**Target density of states near the Fermi level for Nb (bcc): search over thickness of a film with (001) faces**

This search targets a density of states near the Fermi level of 1.026 states/eV per atom, within 0.020 states/eV per atom, for Nb (bcc), varying the thickness of a film with (001) faces. All runs use WC in FLEUR MaX-R8.1. The geometries used here had been relaxed with PBEsol. Runs can be performed at 4.9, 9.8, 14.7 and 19.6 Å, and at no other setting.

The first run, at 19.6 Å, gives 1.288 states/eV per atom.

The first run used the extreme setting at one end of the available range, and its value was already too high. Only settings on one side of it could therefore bring the value down, and the next run used 14.7 Å, which gave 1.154 states/eV per atom.

The direction was correct but the step too small. Continuing to 9.8 Å gives 1.027 states/eV per atom.

The result agrees with the target of 1.026 states/eV per atom within the tolerance, so no further runs were made.

The following table summarizes every run described in the text, in the sequence in which it was performed.

```
thickness (Å)	DOS within 0.2 eV of the Fermi level (states/eV per atom)
19.6	1.288
14.7	1.154
9.8	1.027
```